**Tuning the mean nearest-neighbour distance of Ge2SnSe3 (P-3m1) by biaxial strain in the (0001) plane**

For Ge2SnSe3 (P-3m1), we look for the biaxial strain in the (0001) plane that gives a mean nearest-neighbour distance of 2.8608 Å within 0.0020 Å. The mean nearest-neighbour distance is calculated with AM05, using VASP. For this question, the set of allowed settings is fixed: 0, +1, +2 and +3 %.

Starting at 0 %, the calculation gives 2.8269 Å.

The next run uses +1 % and gives 2.8382 Å. This choice follows from two facts: the value so far is too low, and stretching a crystal usually moves its atoms apart.

The linear estimate from the last two runs is about +3.0 %. At +3 %, the nearest available setting, the result is 2.8615 Å.

This lies within the tolerance around the target, and the search is complete after three runs.